### A target mean nearest-neighbour distance among crystals of space group Pmma that contain tungsten

Calculations with PBEsol in VASP are used, one candidate at a time, to find which of 10 crystals of space group Pmma that contain tungsten has a mean nearest-neighbour distance of 2.5493 Å to within 0.0300 Å.

Already known for all candidates, the mean atomic mass is collected in the table below.

| candidate | mean atomic mass (u) |
|---|---|
| NbWCO | 76.2 |
| CrWO6 | 41.5 |
| ZrTaNb2W2 | 137.6 |
| ZrHfTa2W2 | 166.5 |
| PtW | 189.5 |
| TiCo4W | 77.9 |
| ZrHfV2W2 | 123.2 |
| NbWAsC | 90.9 |
| CoW | 121.4 |
| ZrHfNb2W2 | 137.2 |

The choice of the next candidate draws on earlier results for crystals of space group Pmma that contain tungsten: there, a higher mean atomic mass mostly accompanies a larger mean nearest-neighbour distance.

Starting with PtW, the calculation gives 2.7338 Å. To bring the value down, the next candidate is ZrHfTa2W2, whose mean atomic mass is lower at 166.5 u. The result is 2.8325 Å. The result for ZrHfTa2W2 moved away from the target, against the rule of thumb, so mean atomic mass is not all that counts. The search continues. Next comes ZrHfNb2W2, chosen for its lower mean atomic mass of 137.2 u because the last result was too high, and it yields 2.8351 Å. Contrary to expectation, the value for ZrHfNb2W2 moves away from the target. Clearly mean atomic mass is not the only factor, and the search continues. Since the value is too high, a crystal with a lower mean atomic mass is chosen next. This is NbWAsC, with 90.9 u, and it gives 2.2476 Å. According to a linear estimate from the last two results, the target lies at a mean atomic mass of about 114.7 u. Among those left, CoW is nearest (121.4 u) and gives 2.5690 Å. This crystal is therefore the one that was sought.